## Locating a target work function among films that contain silicon

Which of 8 films that contain silicon has a work function of 4.77 eV, within 0.03 eV, is determined with LDA in VASP, the work function being calculated for one candidate at a time.

Earlier calculations give the following values of the mean nearest-neighbour distance for the candidates.

| candidate | crystal structure | film | mean nearest-neighbour distance (Å) |
|---|---|---|---|
| WMo2Si6(001) | C222 | 13.1 Å | 2.496 |
| MoSiGe(110) | I4mm | 6.8 Å | 2.553 |
| Co2NiSi6(11-20) | P-3m1 | 7.5 Å | 2.274 |
| SiPbO4(100) | Pmn2_1 | 9.0 Å | 1.814 |
| CoNi2Si6(100) | Immm | 5.6 Å | 2.281 |
| MnSi(001) | P2_13 | 6.7 Å | 2.303 |
| SrCuAgSi(11-20) | R3m | 6.3 Å | 2.518 |
| TiMoSi2(010) | P2_1/m | 7.9 Å | 2.446 |

Earlier results for films that contain silicon show that a larger mean nearest-neighbour distance mostly goes with a smaller work function. This is used to guide the choice. As the first candidate, WMo2Si6(001) is calculated, and its work function comes out as 4.47 eV. The value lies below the target. The next candidate, TiMoSi2(010), has a smaller mean nearest-neighbour distance (2.446 Å) and yields 4.78 eV. With this result, the search is concluded. This crystal meets the target.